# A screen of crystals that contain oxygen for a chosen Young's modulus

Among 10 crystals that contain oxygen, one with a Young's modulus of 46 GPa, within 7 GPa, was searched for by calculating candidates one by one with WC in SIESTA.

The formation energy of each candidate, known from earlier calculations, is listed in the following table.

| candidate | structure | formation energy (eV/atom) |
|---|---|---|
| MgO | zinc blende | -2.67 |
| Sr3PbO4 | Pm-3m | -2.53 |
| TaNbAl2O8 | Cm | -2.97 |
| SrPb3O4 | Pm-3m | -1.54 |
| Li2PbO2 | C2/c | -1.49 |
| KNa3O2 | Pn-3m | -1.21 |
| Si2SnO6 | C2 | -2.19 |
| Sn2SeO3 | R-3m | -1.24 |
| Sr3ZrTi2O9 | P-3m1 | -3.44 |
| Sr3SnO | Pm-3m | -1.75 |

Earlier results for crystals that contain oxygen show that those with a higher formation energy mostly have a lower Young's modulus, and this trend guided the choice of candidates.

1. We began with MgO, whose Young's modulus comes out as 110 GPa.
2. Next, Si2SnO6 was chosen for its higher formation energy of -2.19 eV/atom, since the previous value was too high. It yields 53 GPa.

This crystal is therefore the one sought, and the search ended after two runs.